# Which of the crystals of space group P4/mmm that contain nitrogen has the density of states near the Fermi level we need

Goal: find, among 11 crystals of space group P4/mmm that contain nitrogen, a crystal whose density of states near the Fermi level is 0.44 states/eV per atom give or take 0.01 states/eV per atom. Method: PBEsol, code: GPAW 26.7.0, one crystal per run.

Before starting, it helps to have the volume per atom of each candidate at hand. These values come from earlier calculations:

| candidate | volume per atom (Å³) |
|---|---|
| In2PN | 16.63 |
| HfWN2 | 10.68 |
| Sc2InBiN4 | 12.91 |
| TaMoN2 | 10.20 |
| HfV3N4 | 9.46 |
| TaNbN2 | 10.46 |
| HfSi3N4 | 11.97 |
| HfNbCN | 11.25 |
| ZrNbCN | 11.38 |
| TiNbCN | 10.18 |
| TiWCN | 9.83 |

Earlier results tell us that for crystals of space group P4/mmm that contain nitrogen, the density of states near the Fermi level is mostly lower when the volume per atom is larger. That guides the choice here.

For TaNbN2, the first candidate, the density of states near the Fermi level is 0.39 states/eV per atom. Too low. The next candidate is TiWCN, with a smaller volume per atom of 9.83 Å³, and it gives 0.45 states/eV per atom. That meets the target of 0.44 states/eV per atom within the tolerance, and the search stops here.